A crystal with the wanted band gap among crystals that contain carbon

Question: which of 13 crystals that contain carbon reaches a band gap of 3.467 eV, to within 0.100 eV? Candidates are run one after another with G0W0@PBEsol in VASP. These calculations start from structures that were relaxed with PBE beforehand. We already have the mean atomic mass for all candidates, as shown here:

| candidate | structure | mean atomic mass (u) |
|---|---|---|
| SiC | wurtzite | 20.0 |
| GeC7 | P-43m | 19.6 |
| Si3PbC4 | P3m1 | 42.4 |
| HfSiC2 | P6_3mc | 57.6 |
| Cs2PtC2 | P-3m1 | 97.0 |
| K2PtC2 | P-3m1 | 59.5 |
| SnC7 | P-43m | 25.3 |
| SiC7 | P-43m | 14.0 |
| SnC | P6_3mc | 65.4 |
| CdCO3 | R-3c | 34.5 |
| GeC | wurtzite | 42.3 |
| Si2CO6 | C2 | 18.2 |
| NbTlC2 | P6_3mc | 80.3 |

For crystals that contain carbon, earlier results point to a rule: a higher mean atomic mass usually means a smaller band gap. That guides the choice of candidates. The first candidate is SnC7, with a band gap of 2.387 eV. That is too low, so next comes a crystal with a lower mean atomic mass: Si2CO6, at 18.2 u. It gives 8.874 eV. From the last two results, a straight line suggests a mean atomic mass of roughly 24.1 u. We try SiC (20.0 u), the nearest remaining, and get 3.171 eV. Since that is too low, we pick GeC7, whose mean atomic mass is lower at 19.6 u. Its result is 3.514 eV. So this is the crystal we were looking for.